The pressure at which ScInO3 (C2/m) reaches the target density

The task is to determine the pressure that brings the density of ScInO3 (C2/m) to 5.649 g/cm³ ± 0.020 g/cm³, by calculations with PBEsol in VASP 6.6.1. Calculations are available only at 0, 2.5, 5 and 10 GPa.

Starting at 0 GPa, the calculation returns 5.477 g/cm³.
So far the result is too low. It is known that pressure raises the density. The search therefore moves to 5 GPa, which gives 5.648 g/cm³.
This is within the tolerance, and the search ends.